## A screen of crystals that contain barium for a given band gap

The question here is which of the 11 crystals that contain barium comes to a band gap of 1.0 eV, to within 0.1 eV. Calculations are done one candidate at a time, with PBEsol in FLEUR MaX-R8.1. Before these calculations, all geometries had been optimised using r2SCAN.

The table below gives the known mean atomic mass for every candidate.

| candidate | structure | mean atomic mass (u) |
|---|---|---|
| BaTiO3 | P4mm | 46.64 |
| Ba3InO | Pm-3m | 108.56 |
| BaIn2AuGe | I4mm | 127.31 |
| Ba2TaAsO6 | Fm-3m | 62.65 |
| BaSrNb2O6 | P4/mmm | 50.68 |
| BaHfAl2O6 | P4/mmm | 46.58 |
| Ba2TiPbO6 | P4/mmm | 62.57 |
| BaCaZr2O6 | I-42m | 45.59 |
| BaCu2Se2 | I4/mmm | 84.47 |
| Ba3SrO4 | Pm-3m | 70.45 |
| Ba2YNbO6 | Fm-3m | 55.25 |

For crystals that contain barium, earlier results link a higher mean atomic mass to a smaller band gap in most cases, so candidates were chosen with this in mind. First candidate: BaIn2AuGe, 0.0 eV. With the result too low, the next choice is Ba3InO, which has a lower mean atomic mass (108.56 u). The calculation gives 0.0 eV. Too low. Moving to a lower mean atomic mass, the search takes Ba3SrO4, at 70.45 u, which returns 2.0 eV. Taking the last two results as points on a straight line places the target at a mean atomic mass near 89.50 u. With 84.47 u, BaCu2Se2 is the nearest remaining candidate. It gives 0.4 eV. The search ended without a match. On the results gathered and the rule that guided the search, the wanted crystal should have a mean atomic mass between 70.45 u and 84.47 u, but none of the untried candidates falls in that range. The closest result was that of BaCu2Se2, at 0.4 eV.